Calculations with PET-MAD-S 1.6 in UPET are used to search 11 crystals that contain iridium for a maximum zone-centre phonon frequency without LO shift of 247.5 cm⁻¹, within 20.0 cm⁻¹. One candidate is calculated at a time. The following table summarises the mean nearest-neighbour distance of the candidates, taken from earlier calculations.

```
candidate   structure  mean nearest-neighbour distance (Å)
SrCd4Ir          Pmma                               2.8097
VPtIrRe          Pmm2                               2.6809
AlCuIr           C2/m                               2.5193
IrWO6          P4/mmm                               1.8820
PdPtIr2Si4         Pm                               2.3997
IrAsS          Pmn2_1                               2.3786
AlPd2Ir2As       P4mm                               2.3960
AlIr7           Fm-3m                               2.7119
Ti3In3Ir2       P-62m                               2.7639
SrYIr4C4         F222                               2.1611
TiAgIrRu         P3m1                               2.6856
```

Previous results for crystals that contain iridium suggest that a larger mean nearest-neighbour distance is mostly accompanied by a lower maximum zone-centre phonon frequency without LO shift. The next candidate is chosen on this basis.

Starting with AlCuIr, the calculation yields a maximum zone-centre phonon frequency without LO shift of 348.8 cm⁻¹.

With the result too high, a candidate with a larger mean nearest-neighbour distance is selected, namely VPtIrRe at 2.6809 Å. It yields 239.4 cm⁻¹.

The search is therefore complete, with this crystal as the result after two runs.